# Locating the share of Ti replaced by Sn at which MgTi2O5 (Cmcm) attains a given lattice parameter b

At which share of Ti replaced by Sn does the lattice parameter b of MgTi2O5 (Cmcm) come to 10.1499 Å, within 0.0300 Å? This was determined from SevenNet-l3i5 calculations performed in SevenNet. Runs are available at 0, 25, 50, 75 and 100 % and at no other settings.

The search started at 0 %, where the value obtained was 9.8290 Å.
An extreme setting was used for the first run, and its value fell short of the target. The remaining candidates therefore all lay to one side of it. Moving to 25 % gave 9.9914 Å.
From a linear estimate through the last two runs, the target should be reached at roughly 49 %. At 50 %, the closest accessible setting, the value was 10.1468 Å.
The result is within the tolerance, and no further runs were needed. In total the search took three runs.